We searched for the biaxial strain in the (001) plane that brought the mean nearest-neighbour distance of Al2Cu (I4/mcm) to 2.552 Å, within 0.001 Å, using PET-OMat-S calculations performed with UPET. The grid of settings comprised 0, +1, +2 and +3 % only.

The initial setting was 0 %, giving 2.536 Å.
Because stretching a crystal usually moves its atoms apart, and the result up to that point was too low, +2 % was chosen next. It gave 2.546 Å.
A straight line through the last two runs reached the target at about +3.2 %. The nearest available setting was +3 %, which gave 2.553 Å.
This was within the tolerance, and the search ended.